For CdTe (zinc blende), the share of Cd replaced by Hg that gives a volume per atom of 34.20 Å³ within 0.02 Å³ is determined with PBEsol, using VASP 6.6.1. Only the settings 0, 25, 50, 75 and 100 % are available for runs.

A first run is made at 100 % and gives 34.60 Å³. 50 % was chosen next and gave 34.43 Å³. It was selected because the first run, made at an extreme setting, gave a value that was too high, which leaves only the settings on one side. The last step went the right way but not far enough, so 25 %, further on, is run next. It gives 34.30 Å³. A straight line through the last two runs reaches the target at about 6 %. The nearest available setting, 0 %, gives 34.21 Å³. This is within the tolerance, and the search ends after four runs.